The task is to find which of 11 crystals that contain aluminium has a net spin moment per atom of 1.085 μB, within 0.040 μB. The net spin moment per atom is calculated for one candidate at a time with PBE in GPAW. The crystal structures were relaxed beforehand with a different method, PBEsol.

The table below collects the density of states near the Fermi level of all candidates, as obtained in earlier calculations.

| candidate | DOS within 0.2 eV of the Fermi level (states/eV per atom) |
|---|---|
| AlCoNiRh (I-4m2) | 1.0 |
| Al4CoCu2Ir (P4mm) | 0.3 |
| TiTaAl3Co (Amm2) | 0.7 |
| AlCo (R-3m) | 0.9 |
| Ti2AlAg (I4/mmm) | 1.0 |
| Al5Cu2IrRu (Pmm2) | 0.7 |
| AlCo3 (P-6m2) | 0.7 |
| AlRuSb2O6 (C2/m) | 0.3 |
| TiAl2BiO6 (P4/mmm) | 0.2 |
| MnAl2FeSn2 (P-4m2) | 0.7 |
| AlFeCoNi (P4mm) | 0.8 |

In crystals that contain aluminium, the net spin moment per atom is mostly larger when the density of states near the Fermi level is higher, as earlier results show. The search uses this trend to pick candidates.

The first candidate is AlCo3, with a net spin moment per atom of 0.984 μB. Too low. The next candidate, AlFeCoNi, has a higher density of states near the Fermi level of 0.8 states/eV per atom and gives 1.099 μB. The value meets the target 1.085 μB within the tolerance, so this crystal is the result of the search.